Calculations with TPSS in VASP, carried out for one candidate at a time, are used to find which of 13 crystals that contain aluminium has a minimum direct gap of 0.96 eV within 0.10 eV. All structures had been relaxed with PBE prior to the calculations reported here. The candidates and their previously known mean atomic mass are as follows.

```
candidate    structure  mean atomic mass (u)
Al2GaInO6           R3                  33.5
Al2Ga2InSb5       Imm2                  91.7
AlGa5As6            Cm                  68.8
LaAlO3          I4/mcm                  42.8
KTaAlBiO6         P4mm                  55.2
LaAl2BiO6        I-42m                  49.8
LuYAl2O6         P-3m1                  41.4
Al5Sb3As2          R3m                  65.0
ScAl3O6          P-3m1                  22.2
Al2Ga3As4P         R3m                  59.4
SrHfAl2O6          R32                  41.6
Sc5Al3N8          P2/m                  26.1
TaAlO4          Cmc2_1                  45.3
```

Earlier results for crystals that contain aluminium show that those with a higher mean atomic mass mostly have a smaller minimum direct gap. This trend guides the choice of candidates. TaAlO4 is taken first and gives 3.53 eV. The value lies above the target. The search therefore moves to AlGa5As6, with a higher mean atomic mass of 68.8 u, and obtains 0.51 eV. A linear estimate from the last two results puts the target near a mean atomic mass of 65.3 u. The nearest remaining candidate is Al5Sb3As2, at 65.0 u, which yields 0.70 eV. This is too low, so a crystal with a lower mean atomic mass is taken next: Al2Ga3As4P, whose mean atomic mass is 59.4 u. It gives 1.02 eV. This crystal is therefore the one sought, and the search ends.